The aim was to identify the thickness of a film with (111) faces at which Ta (bcc) has a mean nearest-neighbour distance of 2.728 Å, within 0.006 Å. To this end, PBEsol calculations were carried out with GPAW. The search is limited to the values 4.7, 6.6, 8.5 and 10.4 Å, at which calculations can be performed.

At 6.6 Å, a value of 2.676 Å was obtained. The first result is below the target, so a second point at 4.7 Å was calculated to find the direction of change. A value of 2.597 Å was obtained. Since the previous change moved the result away from the target, the next run was made on the opposite side, at 8.5 Å, yielding 2.692 Å. As the target had not yet been reached, the setting was moved further to 10.4 Å, where 2.725 Å was obtained. The deviation from the target of 2.728 Å is smaller than the tolerance, and the search was stopped at this point.

A complete list of the runs, given in the order of execution, is provided in the table below.

```
thickness (Å)  mean nearest-neighbour distance (Å)
6.6                                          2.676
4.7                                          2.597
8.5                                          2.692
10.4                                         2.725
```